### Progress on adjusting biaxial strain in the (001) plane to bring the density of HgGeSe2 (Pmn2_1) to a target value

For HgGeSe2 (Pmn2_1), the task is to tune the biaxial strain in the (001) plane until the density is 7.613 g/cm³, within 0.030 g/cm³. Each setting is calculated with PBEsol in Quantum ESPRESSO. The available settings are -2.4, -1.2, 0, +1.2 and +2.4 %, and any answer must come from this list.

The first run, at +2.4 %, gives 7.343 g/cm³. Our current value was too low. Physics helps here: stretching a crystal usually lowers its density. That fixes the side of the next setting, 0 %, and the run there gave 7.629 g/cm³. That meets the target of 7.613 g/cm³ within the tolerance, which ends the search after two runs. Interpolated between the calculated points, the value 7.613 g/cm³ is reached at roughly +0.13 %.